Problem: determine the biaxial strain in the (010) plane that gives Si5Pb (C2/m) a density of 4.074 g/cm³ ± 0.008 g/cm³. Method: PBEsol, as run in VASP. The setting can take only the values 0, +1, +2 and +3 %, and each run uses one of these.

The first run, at 0 %, gives 4.235 g/cm³. So far the value is too high. It is known that stretching a crystal usually lowers its density. The search therefore moves to +2 %, with the result 4.124 g/cm³. The last two results, joined by a straight line, meet the target at about +2.9 %. At +3 %, the available setting closest to this, the result is 4.079 g/cm³. The result lies within the tolerance of the target value, and the search stops after three runs.